**Finding the right strain along [001] under uniaxial stress for a chosen minimum direct gap in Mg2SiGeO6 (Cc)**

At which strain along [001] under uniaxial stress does the minimum direct gap of Mg2SiGeO6 (Cc) reach 4.255 eV, to within 0.006 eV? Calculations with r2SCAN+rVV10 in VASP can answer that. Structural relaxation was done beforehand, with r2SCAN. Here the choice is restricted: a run can be set up at -2.4, -1.2, 0, +1.2 and +2.4 %, but nowhere else.

The first run, at -1.2 %, gives 4.281 eV. That is too high, and one run does not show which way to go, so a second run is made at +1.2 %. It gives 4.218 eV. A straight line through the last two runs reaches the target at about -0.2 %. The nearest available setting is 0 %, which gives 4.252 eV. This lands close enough to the target of 4.255 eV, and the search stops there.

All the runs mentioned so far appear in the table below, listed in the order in which they were made.

```
strain (%)	minimum direct gap (eV)
-1.2	4.281
1.2	4.218
0	4.252
```